### Data on CdTe (rock salt): density versus pressure

The aim here is to find the pressure at which the density of CdTe (rock salt) reaches 7.16 g/cm³ within 0.03 g/cm³, using PBEsol calculations in the unnamed plane-wave code. Runs are available at -2, -1, 0, 0.3, 0.7, 1.5, 3, 5, 7.5 and 10 GPa and at no other settings, which means the setting in question can only be one of these.

A first calculation at 0 GPa yields 7.38 g/cm³. It is known that pressure raises the density. With the current value too high, this pointed the search toward -1 GPa, and the run there gave 7.24 g/cm³.

Drawing a straight line through the two most recent points puts the target at roughly -1.57 GPa, and the run at -2 GPa, the nearest available setting, yields 7.10 g/cm³. The search ended without a setting inside the tolerance. Between the neighbouring settings -2 GPa and -1 GPa, the results bracket 7.16 g/cm³, yet both miss it by too much. The closest is -2 GPa with 7.10 g/cm³, while linear interpolation places the target near -1.57 GPa.